We look for the biaxial strain in the (010) plane that brings the mean nearest-neighbour distance of Mg2As2O7 (C2/m) to 1.7793 Å, within 0.0003 Å, calculating each setting with PBEsol in SIESTA. The settings available for the runs are -3, -1.5, 0, +1.5 and +3 %, and no others.

The first run, at 0 %, gives 1.7812 Å.

The value so far is too high. Since stretching a crystal usually moves its atoms apart, we move to -1.5 %, which gives 1.7795 Å.

This is within the tolerance, so the search ends here.